The density of LiBiTeSe (Pmn2_1) is to reach 6.440 g/cm³ within 0.010 g/cm³. The strain along [001] under uniaxial stress needed is found by calculations with PBEsol in VASP 6.6.1. Only the settings 0, +1, +2 and +3 % are available for runs.

At 0 % the value is 6.545 g/cm³.

As stretching a crystal usually lowers its density, a value that is too high points to +2 %. That run gives 6.462 g/cm³.

A straight line through the last two results points to about +2.5 %. The nearest setting, +3 %, gives 6.412 g/cm³.

Neither +2 % nor +3 %, the two settings whose results enclose 6.440 g/cm³, is within tolerance. +2 % is closer, giving 6.462 g/cm³. A straight line between them places the target at approximately +2.4 %.